Which of these 11 crystals that contain carbon has a density of 8.4 g/cm³, within 0.3 g/cm³? We calculate the density one candidate at a time, using PET-OMAD-S in UPET 0.3.1.

Known mean atomic mass for all candidates:

| candidate | structure | mean atomic mass (u) |
|---|---|---|
| Nb3BC | Pmc2_1 | 60.3 |
| TaNb3C2N2 | Pmm2 | 64.0 |
| Zr4CN3 | C2/m | 52.4 |
| Hf2CN | Cm | 95.7 |
| V2CN | P4/mmm | 32.0 |
| NbSiC2 | R3m | 36.3 |
| TiTa2VC4 | C2/m | 63.6 |
| ZrTa5C6 | P2/m | 89.0 |
| TiMo3CN | Imm2 | 60.3 |
| Nb6WAs5C2 | P3m1 | 81.4 |
| HgSe2C2 | Pc | 76.5 |

The choice follows a trend seen in earlier results. For crystals that contain carbon, those with a higher mean atomic mass mostly have a higher density.

Run 1 is ZrTa5C6. The density comes out at 13.2 g/cm³. Too high. We choose Nb3BC, with a lower mean atomic mass of 60.3 u. It gives 8.4 g/cm³. This crystal fits the target 8.4 g/cm³. The search ends here, after two runs.